### A wanted formation energy within a set of crystals that contain lead

Using Quantum ESPRESSO with PBEsol, we calculate the formation energy of one candidate at a time until one of the 10 crystals that contain lead comes within 0.0800 eV/atom of −1.8769 eV/atom. The following table gives the volume per atom for each candidate, as obtained in earlier calculations.

| candidate | structure | volume per atom (Å³) |
|---|---|---|
| LiAlAuPb | F-43m | 19.92 |
| TiMnPb2O6 | Fm-3m | 11.51 |
| BeCdPb2As4 | I-42m | 25.96 |
| LaAlPb | I4_1md | 27.17 |
| Hg2GePbO6 | R32 | 12.39 |
| VPb3 | Pm-3n | 25.92 |
| SrRu2PbO6 | Imm2 | 12.01 |
| CaTi2PbO6 | Pmm2 | 12.67 |
| SrGe2PbO6 | P4/mmm | 11.16 |
| Cd2Pb3Te4Se | R-3m | 29.68 |

The search is guided by a trend seen in earlier results for crystals that contain lead, where a larger volume per atom mostly goes with a higher formation energy.

We begin with LaAlPb, which gives −0.4039 eV/atom. The result is above the target, so the next candidate should have a smaller volume per atom. We take LiAlAuPb, whose volume per atom is 19.92 Å³, and get −0.0160 eV/atom. The result for LiAlAuPb moved away from the target, against the rule of thumb. So volume per atom is not all that counts, and we carry on with the search. To bring the result down, we pick a crystal with a smaller volume per atom, namely TiMnPb2O6 at 11.51 Å³. The calculation gives −1.9520 eV/atom. This crystal meets the target of −1.8769 eV/atom within the tolerance, so it is the one we were looking for. The search took three runs.